We look among 10 crystals of space group R3m for a lattice thermal conductivity at 300 K of 56.5 W/(m K) within 2.0 W/(m K), calculating one candidate after another with PET-MAD-S 1.6+D3(BJ) in UPET 0.3.1. From earlier calculations, the candidates have the following Debye temperatures.

```
candidate,elastic Debye temperature (K)
Zn2CdHgSe4,202.0
AlGa4N5,671.5
AlGa4P5,438.5
MgCd4Te3Se2,167.8
AlGa4Sb5,249.2
Zn2CdHgS4,231.0
AlGa4As5,334.1
Zn2Cd3Te5,177.7
Cd3Hg2Te5,127.0
ZnCd4Te3Se2,174.5
```

Among crystals of space group R3m, a higher Debye temperature has mostly gone with a higher lattice thermal conductivity at 300 K in earlier results, and the choice follows this.

1. First: AlGa4N5, giving 134.2 W/(m K).
2. Above the target, so a lower Debye temperature is needed: AlGa4As5, at 334.1 K, gives 31.8 W/(m K).
3. By a straight line through the last two results, the target lies at a Debye temperature of about 415.5 K, so AlGa4P5 (438.5 K) is next: 56.2 W/(m K).

This is the crystal sought. The search took three runs.